Using SevenNet-l3i5 in SevenNet, we calculate the formation energy of 10 crystals of space group I-4m2 that contain selenium one by one until one reaches −0.5029 eV/atom within 0.0200 eV/atom.

Earlier calculations have already provided the mean nearest-neighbour distance of every candidate:

```
candidate    mean nearest-neighbour distance (Å)
Cd5Te4Se                                  2.8207
Sc2GeTe2Se2                               2.8176
Zn5TeSe4                                  2.5112
MgHg2Te2Se                                2.7848
GeSb2Te2Se2                               2.8748
Zn4CdSe5                                  2.5098
BeHg2Te2Se                                2.6127
Zn5Te4Se                                  2.6274
Hg5Te4Se                                  2.8396
GeSb2Se4                                  2.8349
```

Earlier results show that for crystals of space group I-4m2 that contain selenium the mean nearest-neighbour distance and the formation energy mostly rise together: a larger mean nearest-neighbour distance, a higher formation energy. The choice follows this rule. Starting with GeSb2Se4, we obtain a formation energy of −0.1759 eV/atom. The result is above the target, so the next candidate has a smaller mean nearest-neighbour distance. Zn5Te4Se, at 2.6274 Å, gives −0.5225 eV/atom. This crystal is therefore the one looked for. Search complete after two runs.